The search covers 10 crystals that contain indium. Minimum direct gap is calculated successively with r2SCAN+D3(BJ)-ATM in the unnamed plane-wave code until a value within 0.10 eV of 3.96 eV is found. Crystal structures were relaxed with PBEsol before these calculations.

Each candidate is listed with its known mean atomic mass.

```
candidate,mean atomic mass (u)
TaInN2 (P3m1),80.95
ScInN2 (Cm),46.95
Sc2GaInO6 (R3),37.04
Sc2AlInN4 (Cm),35.97
Sc3InN4 (R-3m),38.21
AlGa2In2As5 (R3m),77.07
GaInN2 (Cm),53.14
AlIn4Sb2P3 (Cm),82.27
ScInSiGeO7 (P1),33.86
AlIn3O6 (Cm),46.74
```

Among crystals that contain indium, a higher mean atomic mass has mostly gone with a smaller minimum direct gap in earlier results, and the search uses this.

ScInN2 is calculated first. Result: 1.91 eV.

The result falls short of the target. The next choice, ScInSiGeO7, has a lower mean atomic mass of 33.86 u and gives 4.03 eV.

This is the crystal being searched for, and the search ends.